At which thickness of a film with (110) faces does the density of states near the Fermi level of Al2CuIr (Cmme) reach 0.579 states/eV per atom, within 0.010 states/eV per atom? We answer this with calculations using rev-vdW-DF2 in CP2K 2026.2. Before these calculations, all structures were relaxed with PBE. Settings in between cannot be run. The allowed settings are 4.3, 6.5, 8.7 and 10.8 Å.

A first run at 6.5 Å gives 0.501 states/eV per atom.

This value is too low. One run does not show which way to go. So we make a second run at 4.3 Å. It gives 0.585 states/eV per atom. The tolerance is met. The search took two runs in total.